The aim was a density of 9.225 g/cm³ for NiPtSi2 (Pmc2_1), within 0.010 g/cm³, by adjusting the biaxial strain in the (010) plane. All runs were PBE calculations in VASP. I should mention that I'm limited to 0, +0.8, +1.6 and +2.4 %, and runs at any other setting aren't possible.

A first calculation at 0 % came out at 9.298 g/cm³. So far the value had come out too high. As stretching a crystal usually lowers its density, the sensible next step was +0.8 %, and that run gave 9.226 g/cm³. That falls within the tolerance, so no further runs were needed.